Setting the mean nearest-neighbour distance of Cu2SiS3 (Cmc2_1) by adjusting the biaxial strain in the (010) plane

The mean nearest-neighbour distance of Cu2SiS3 (Cmc2_1) should come to 2.1733 Å, within 0.0007 Å. Runs with PBEsol in VASP search for the biaxial strain in the (010) plane that gives it. Calculations can be done at 0, +0.75, +1.5 and +2.25 % and at no other settings.

A first run at +1.5 % yields 2.1781 Å.

Stretching a crystal usually moves its atoms apart. With the current value too high, the next setting is 0 %, which yields 2.1683 Å.

From the last two runs, a straight line points to about +0.77 %. Running at the nearest setting, +0.75 %, gives 2.1732 Å.

The result is within tolerance, which ends the search after three runs.